# Target Debye temperature of Sr2BrN (R-3m) by varying the share of Sr replaced by Ba

Using UPET 0.3.1 and PET-OMAD-S, we sought the share of Sr replaced by Ba at which the Debye temperature of Sr2BrN (R-3m) comes to 286.6 K, with a tolerance of 5.0 K. No setting other than 0, 25, 50, 75 and 100 % can be run.

Starting at 50 %, we obtain 230.2 K. Since the value is too low and one run leaves the direction open, we test 75 % and get 217.6 K.

Since the last step led away from the target, a run at 25 % on the opposite side follows, yielding 259.3 K. The last step went the right way but not far enough, so the next run is at 0 %. It gives 285.5 K. The target, 286.6 K, is met within tolerance, and the search ends.